The target is an electron affinity of 3.27 eV for ZnCd2Te2Se (Imm2), with a tolerance of 0.01 eV. The setting varied is the thickness of a film with (010) faces. Each run uses PBE0@PBE in GPAW. The crystal structures had been relaxed with LDA before these calculations. Calculations are available only at 4.3, 6.5, 8.7 and 10.9 Å.

The first run is at 8.7 Å. It gives 3.30 eV. This is above the target. A second point is needed to see the trend. At 10.9 Å the value is 3.34 eV. The direction was wrong. The next setting is 4.3 Å, on the opposite side. It yields 2.91 eV. Between 4.3 Å and 8.7 Å the value passes the target. The next run is placed at 6.5 Å. It gives 3.27 eV. The tolerance is met. The search took four runs in total.

The table below lists all runs described above, in the order in which they were made.

| thickness (Å) | electron affinity (eV) |
|---|---|
| 8.7 | 3.30 |
| 10.9 | 3.34 |
| 4.3 | 2.91 |
| 6.5 | 3.27 |